The search described below seeks the share of P replaced by Sb at which GaP (zinc blende) has a mean nearest-neighbour distance of 2.69 Å, within 0.01 Å, with every run done with PBE in GPAW 26.7.0. Runs are available at 0, 25, 50, 75 and 100 % and at no other settings, which means the setting in question can only be one of these.

A first calculation at 75 % yields 2.55 Å. The result falls short of the target, and a second point is needed to tell which way to move. At 50 %, the value is 2.51 Å. The previous step moved away from the target, so the calculation is repeated at 100 %, on the other side, giving 2.69 Å. That is close enough to 2.69 Å to fall within the tolerance, and no further runs were needed.